We search for the strain along [110] under uniaxial stress that brings the transverse strain of K (bcc) to 0.434 % ± 0.080 %. All runs use MACE-MPA-0 in MACE 0.3.16. Runs are possible only at -2, -1, +1 and +2 %.

The search begins at +1 %, which gives −0.357 %. So far the value is too low. We know that a crystal that is stretched in one direction usually shrinks across it. The search therefore moves to −2 % and obtains 0.802 %. Drawing a straight line through the last two results gives about −1.0 %. At −1 %, the nearest setting, the result is 0.381 %. The target is met within the tolerance, and the search is complete.

The table below lists all runs in the order they were made.

```
strain (%)  transverse strain (%)
1                          −0.357
−2                          0.802
−1                          0.381
```